Task: find the pressure that brings the lattice parameter a of Ga2AgAu (Heusler) to 6.540 Å (tolerance 0.010 Å). Method: PBE, program: VASP. Only the following settings are available for calculation: 0, 3, 6 and 12 GPa.

First run: 0 GPa, result 6.619 Å. The last result is too high, and pressure usually shortens the lattice parameters. Accordingly, 3 GPa is tried next. It yields 6.535 Å. With 6.535 Å at 3 GPa, the condition is fulfilled after two runs.